I looked for one of 10 crystals that contain gallium with a formation energy of -0.2247 eV/atom within 0.0400 eV/atom, calculating the candidates one by one with PBE in SIESTA. For each candidate, the volume per atom is known from earlier work, and I've listed it below.

| candidate | structure | volume per atom (Å³) |
|---|---|---|
| Sc3GaN4 | Pmmm | 11.2 |
| GaCd4CuO6 | P2/m | 12.3 |
| AlGaAuP3 | P3m1 | 21.4 |
| Ga4In4As5N3 | P3m1 | 22.1 |
| AlGaSiO | P3m1 | 18.6 |
| Ga2In2AsN3 | Fmm2 | 16.7 |
| Sc2GaPt8Sb | R3m | 18.0 |
| Ga2SbAs | P3m1 | 27.4 |
| ScNbGa2 | P4/mmm | 17.6 |
| SrLi2Ga2 | I4/mmm | 22.4 |

Among crystals that contain gallium, a larger volume per atom usually goes with a higher formation energy, at least in earlier results. That steered which candidates I picked.

The search began with ScNbGa2, giving -0.3934 eV/atom. Being below the target, this pointed towards a larger volume per atom, so I took Sc2GaPt8Sb next, with a volume per atom of 18.0 Å³, and got -0.5915 eV/atom. With Sc2GaPt8Sb the search went backwards, despite the rule of thumb, so the volume per atom evidently isn't everything. With the result too low, I turned to AlGaAuP3, which has a larger volume per atom (21.4 Å³), and obtained -0.1893 eV/atom. With -0.1893 eV/atom, AlGaAuP3 is within range of -0.2247 eV/atom, which ended the search after three runs.